Matching the lattice parameter a of Ba2TiSnO6 (Fm-3m) to a target through the pressure

Using GPAW and LDA, we sought the pressure at which the lattice parameter a of Ba2TiSnO6 (Fm-3m) comes to 7.979 Å, with a tolerance of 0.006 Å. The calculations are limited to 0, 3, 6 and 9 GPa.

First result: 8.024 Å, at 0 GPa. The current value is too high. Pressure usually shortens the lattice parameters, so 6 GPa is the next choice, and it gives 7.942 Å. A straight line through the last two runs reaches the target near 3.3 GPa. The nearest available setting, 3 GPa, gives 7.982 Å. The target, 7.979 Å, is met within tolerance, and the search ends.

In order of execution, the runs were as follows.

```
pressure (GPa),a (Å)
0,8.024
6,7.942
3,7.982
```